For SiGe (zinc blende), the thickness of a hydrogen-capped film with (110) faces is sought at which a minimum direct gap of 1.493 eV is obtained, with a tolerance of 0.030 eV. All runs were carried out with LAK in VASP. All calculations were performed on structures previously relaxed with PBEsol. Runs are possible at 3.9, 9.8, 15.7 and 21.5 Å only, and no other settings were considered.

Starting at 21.5 Å, the calculation yields 1.395 eV. With the first run placed at the extreme setting and its value too low, all remaining candidates lay on one side. Of these, 9.8 Å was calculated next and yielded 1.672 eV.

As the results at 9.8 Å and 21.5 Å lie on opposite sides of the target, 15.7 Å is tried next, yielding 1.474 eV. The target value, 1.493 eV, is thus reached within the tolerance, and the search was stopped.